This page tracks a search through 15 films that contain phosphorus for an ionisation energy of 4.52 eV within 0.05 eV, with each candidate calculated separately in SIESTA at the PBE level. The geometries were taken from an earlier relaxation with PBEsol.

For each candidate, the band gap is known from earlier work, and the table below summarises it.

| candidate | crystal structure | film | band gap (eV) |
|---|---|---|---|
| Al2Ga3As2P3(100) | Imm2 | 3.9 Å | 1.859 |
| GaIn4P5(100) | Imm2 | 4.1 Å | 1.818 |
| Al2Ga3AsP4(010) | Cm | 7.8 Å | 1.223 |
| SrIn2P2(11-20) | P6_3/mmc | 4.1 Å | 0.632 |
| Al2Ga4BiSbP4(11-20) | – | 8 Å, Bi at the surface | 0.874 |
| In3AsPN(11-20) | P3m1 | 8.0 Å | 0.672 |
| Al2SbP(11-20) | R3m | 18.5 Å | 0.333 |
| InBP2(11-20) | R3m | 5.4 Å | 0.206 |
| Al4GaSb4P(11-20) | R3m | 4.3 Å | 1.537 |
| Al2GaAsP2(11-20) | P3m1 | 7.8 Å | 1.217 |
| Al2GaP2N(11-20) | P3m1 | 3.6 Å | 1.808 |
| Al3In2P5(100) | Imm2 | 6.0 Å | 0.594 |
| Li4PC2N3(110) | Amm2 | 8.0 Å | 3.098 |
| Al5P3N2(110) | – | 10 Å, N at the surface | 0.260 |
| Ga3As2P(11-20) | P3m1 | 5.9 Å | 0.277 |

To pick candidates, we rely on what earlier results for films that contain phosphorus show: those with a larger band gap mostly also have a higher ionisation energy. Starting with Al4GaSb4P(11-20), the ionisation energy is 5.02 eV. That is too high, so a crystal with a smaller band gap is next: Al2Ga4BiSbP4(11-20), whose band gap is 0.874 eV. It gives 4.63 eV. A linear estimate based on the last two results points to a band gap of about 0.687 eV. Among the candidates still open, In3AsPN(11-20) (0.672 eV) is nearest, giving 4.92 eV. For In3AsPN(11-20) the result went away from the target despite its band gap, a reminder that the rule of thumb is only rough. The search continues. Because the result is too high, we choose InBP2(11-20) next, whose band gap of 0.206 eV is smaller. Its value is 4.11 eV. The linear estimate from the last two results is a band gap of about 0.442 eV, so we take Al2SbP(11-20), whose band gap of 0.333 eV is nearest among those left. It gives 4.51 eV. With this result the search is complete, as this crystal is the one we set out to find.